At which biaxial strain in the (0001) plane does the strain normal to the plane of Zn2GeSnO6 (R3) reach -0.64 %, within 0.10 %? Calculations with PBE in the unnamed plane-wave code are used to answer this question. Within this study, a crystal can be computed at -1.5, -0.75, +0.75 and +1.5 % only.

At -1.5 %, the starting point, the calculation returns 1.28 %. It is well established that a crystal that is stretched in a plane usually gets thinner across it. As the current result was too high, the setting -0.75 % was the sensible next choice, and it returned 0.63 %. Drawing a straight line through the last two points places the target near +0.72 %. The run is made at +0.75 %, the nearest possible setting, and returns -0.62 %. That is close enough to the target of -0.64 %, so the search stops after three runs.